A search over films that contain tungsten for a set surface energy

Which crystal has a surface energy of 2.75 J/m², within 0.09 J/m²? There are 13 films that contain tungsten to choose from. We calculate the surface energy for one at a time, with r2SCAN in VASP. Start with what is known. Earlier calculations give the following mean nearest-neighbour distances for the candidates.

\begin{tabular}{lrrr}
\hline
candidate & crystal structure & film & mean nearest-neighbour distance (Å) \\
\hline
WMo2(110) & I4/mmm & 6.7 Å & 2.665 \\
TiWO4(100) & Pmn2\_1 & 8.5 Å & 1.884 \\
BaWO4(110) & I4\_1/amd & 11.3 Å & 1.934 \\
TaWO4(010) & Cmmm & 10.6 Å & 1.970 \\
W3Mo2(001) & C2/m & 5.0 Å & 2.596 \\
NbWSi4(100) & Cmmm & 6.9 Å & 2.563 \\
TaWSi(010) & Ima2 & 12.0 Å & 2.542 \\
IrW(100) & Pmma & 8.9 Å & 2.632 \\
WN(11-20) & WC type & 7.1 Å & 2.135 \\
Ti2TaW3(11-20) & P3m1 & 9.0 Å & 2.649 \\
WSi2(110) & I4/mmm & 6.8 Å & 2.525 \\
TiW3(100) & C2/m & 8.9 Å & 2.679 \\
TaW6(10-10) & R-3 & 3.4 Å & 2.529 \\
\hline
\end{tabular}

To choose, we look at earlier results for films that contain tungsten. There, a higher surface energy mostly goes with a larger mean nearest-neighbour distance.

The search begins with WN(11-20), which gives 1.94 J/m². Too low. We move to a larger mean nearest-neighbour distance and choose WSi2(110) (2.525 Å). This gives 2.41 J/m². The value is below the target. The next candidate should have a larger mean nearest-neighbour distance. We take IrW(100), whose mean nearest-neighbour distance is 2.632 Å. The result is 2.81 J/m². The calculation for IrW(100) gives 2.81 J/m², within the tolerance. The answer is IrW(100), found after three runs.